Screening crystals that contain potassium for a chosen minimum direct gap

Aim of this series: pick out, from 12 crystals that contain potassium, a crystal with a minimum direct gap of 4.044 eV within 0.200 eV, calculating one candidate at a time with HSE06@PBE in GPAW 26.7.0. The calculations started from structures already relaxed with PBE. The table gives the known mean atomic mass of every candidate.

```
candidate                 mean atomic mass (u)
KSrI3 (P4/mbm)                             101
K3Ta2NbO9 (P-3m1)                           48
K2GeAs2 (Ibam)                              60
K6HgTe4 (P6_3mc)                            86
KAg2PS4 (I-42m)                             52
K2Na3Ag3Se4 (Cm)                            66
KTlI2 (P4/mmm)                             124
KBe2BO3F2 (R32)                             17
KLi7O4 (P-43m)                              13
K6TaNbO16 (C2)                              32
KLaZr2O6 (Pmma)                             46
KCdF3 (cubic perovskite)                    42
```

Guide for the choice: in earlier results for crystals that contain potassium, those with a higher mean atomic mass mostly had a smaller minimum direct gap.

1. First candidate: KAg2PS4. Its minimum direct gap came out as 3.152 eV.
2. The last result was below the target. Next was KCdF3, chosen for its lower mean atomic mass of 42 u, and it gave 6.699 eV.
3. Linear estimate from the last two results: target at a mean atomic mass of about 49 u. Closest remaining candidate was K3Ta2NbO9 (48 u). Result: 3.910 eV.

The value fell within the tolerance, so the search ended with this crystal.